Which of 11 films with (11-20) faces has an ionisation energy of 5.372 eV, within 0.050 eV? The ionisation energy is calculated for one candidate at a time, with PBE+D3(BJ) in CP2K. The structures used here come from an earlier relaxation with PBE. Earlier calculations give the band gap for every candidate, as shown in the table.

| candidate | crystal structure | film | band gap (eV) |
|---|---|---|---|
| GaInAsN(11-20) | P3m1 | 3.8 Å | 1.697 |
| GaAlSb2(11-20) | R3m | 4.4 Å | 1.175 |
| ZnHgSe2(11-20) | P3m1 | 8.5 Å | 1.194 |
| In2TeC(11-20) | R3m | 8.0 Å | 0.635 |
| BaMgC2O6(11-20) | R-3m | 7.6 Å | 3.793 |
| K2Ge2CS(11-20) | P3m1 | 7.0 Å | 0.425 |
| Ga2SbAs(11-20) | R3m | 8.5 Å | 0.767 |
| GaIn4P5(11-20) | R3m | 8.3 Å | 1.333 |
| AlGaPN(11-20) | R3m | 3.5 Å | 2.461 |
| GaInSbAs(11-20) | R3m | 8.8 Å | 0.744 |
| Al3As2P(11-20) | P3m1 | 6.0 Å | 0.320 |

Earlier results indicate that, for films with (11-20) faces, the ionisation energy is mostly higher where the band gap is larger. The choice of candidates follows this pattern. The first candidate is K2Ge2CS(11-20), and its ionisation energy comes out as 1.661 eV. Since the value is too low, we turn to BaMgC2O6(11-20), with a larger band gap of 3.793 eV. The result is 6.350 eV. The result lies above the target. The next candidate therefore has a smaller band gap: AlGaPN(11-20), at 2.461 eV, which gives 5.859 eV. A linear estimate based on the last two results points to a band gap of about 1.140 eV, and GaAlSb2(11-20), the nearest remaining candidate at 1.175 eV, yields 4.970 eV. Next comes GaInAsN(11-20), whose band gap of 1.697 eV is closest to the linear estimate of 1.757 eV. Its result is 5.329 eV. That matches the target of 5.372 eV, so this is the crystal that was sought.